### The in-plane stress of Mg3Zn5SeS7 (P3m1) as a function of biaxial strain in the (11-20) plane

The aim is to find the biaxial strain in the (11-20) plane that brings the in-plane stress of Mg3Zn5SeS7 (P3m1) to 1.172 GPa, within 0.200 GPa. Each run is a PET-OMat-S calculation in UPET. For reference, the available settings are -2, -1, +1 and +2 %, and no others.

At −1 %, the first calculation yields −1.061 GPa.

It is known that more stretching needs more tensile stress. With the current value too low, the next setting to try is +1 %, which yields 1.059 GPa.

The result meets the target within the tolerance, which ends the search after two runs.